In this part I wanted to find out at which biaxial strain in its plane the band gap of Ge2TeSe (single layer) reaches 1.03 eV, within 0.03 eV. To answer this I ran calculations with evGW0@PBEsol in VASP 6.6.1. The atomic positions and cell shapes come from a relaxation that I had done before with PBEsol. Only -1.5, -0.75, 0, +0.75 and +1.5 % could be used as settings in my runs.

My first run, at +1.5 %, gave 1.15 eV. The starting setting was already at the limit of the range, and the value was too high, so only one direction was left to search. The run with +0.75 % gave 1.03 eV. Because this result is within the tolerance of the target, I did not need any further runs.